Let's find, for TiSnSe4 (single layer), the biaxial strain in its plane at which the work function is 5.629 eV, allowing 0.010 eV either way. The calculations are done with PBE in Quantum ESPRESSO. Just so it's clear where the structures come from, they had been relaxed with PBEsol beforehand, not with the method used for these values. Our options for the calculation are -1.5, -0.75, 0, +0.75 and +1.5 %. Any answer has to be one of these.

Starting with -0.75 %, the result is 5.577 eV. Since the value is below the target and one run doesn't show the direction, we add a second run at -1.5 %, which gives 5.516 eV.

Put a straight line through the last two results and it crosses the target around -0.11 %. The closest setting on offer is 0 %, which gives 5.628 eV. So we are within the tolerance of the target and can stop here.